Problem: which of 10 crystals of space group I-4m2 has a band gap of 2.86 eV, within 0.10 eV? The band gap is calculated with r2SCAN+D3(BJ)-ATM in the unnamed code, one candidate at a time.

The table gives the known mean atomic mass of the candidates:

| candidate | mean atomic mass (u) |
|---|---|
| YTaSi2O8 | 38 |
| HfTiO4 | 48 |
| ZrZnAgC2 | 58 |
| Ga3SbAs2 | 80 |
| ZrHfO4 | 56 |
| TiGeO4 | 31 |
| HfTiSi2S8 | 45 |
| Ga3Sb2P | 81 |
| LuTaSi2O8 | 45 |
| Zn2CdTe3 | 104 |

Guide for the choice: in earlier results for crystals of space group I-4m2, the band gap is mostly smaller where the mean atomic mass is higher.

The first candidate is Ga3Sb2P, with a band gap of 0.51 eV. Below the target: a lower mean atomic mass is needed, and HfTiO4, at 48 u, gives 2.63 eV. The result lies below the target, so HfTiSi2S8, whose mean atomic mass is lower at 45 u, is tried. It gives 1.09 eV. The rule of thumb fails for HfTiSi2S8, whose result moved away from the target. Since mean atomic mass does not settle it alone, the search goes on. To bring the value up, TiGeO4 is taken next, since its mean atomic mass is lower (31 u). The result is 2.83 eV. Match found. The search is complete after four runs.